Among 12 crystals of three elements, we want one whose Young's modulus is 173.1 GPa, within 9.0 GPa. The Young's modulus comes from MACE-MPA-0+D3(BJ) calculations in MACE 0.3.16, one crystal at a time. Earlier calculations give the mean nearest-neighbour distance of each candidate. The table lists them.

```
candidate,structure,mean nearest-neighbour distance (Å)
Hf5SeS9,P3m1,2.5436
In2TeSe,Pmn2_1,2.7081
B4PN3,P-43m,1.6732
Al4GaAs5,Imm2,2.4526
NaPO3,R-3c,1.8334
ScAl3O6,Cm,1.8983
TiSn3Se8,P-3m1,2.6770
MgSiO3,R-3c,1.6948
RbZnCl3,P6_3/mmc,2.6714
ZnHgSe2,P3m1,2.5379
ScAlO3,Cm,1.8818
MgGeO3,R-3c,1.8029
```

We use a trend from earlier results. In crystals of three elements, a larger mean nearest-neighbour distance usually comes with a lower Young's modulus.

Candidate 1 is Hf5SeS9. We get a Young's modulus of 62.5 GPa. This falls short. We try ScAl3O6, with a smaller mean nearest-neighbour distance of 1.8983 Å. It gives 175.3 GPa. This matches the target of 173.1 GPa. The search ends here.